**Reaching a chosen volume per atom in Ni3Sn4 (C2/m) by adjusting pressure**

At which pressure does the volume per atom of Ni3Sn4 (C2/m) reach 16.2 Å³, within 0.1 Å³? To answer this, calculations with PET-OMat-S in UPET 0.3.1 are run at several settings. A run is possible at each of 0, 5, 10, 15 and 20 GPa, and these are the only settings we can use.

We begin at 10 GPa, where the calculation yields 16.7 Å³.

The result up to this point is too high. It is known that pressure lowers the volume per atom, so the setting has to be shifted accordingly, and with 15 GPa the calculation gives 16.2 Å³. The target is met at 15 GPa, where the result is 16.2 Å³. This took two runs.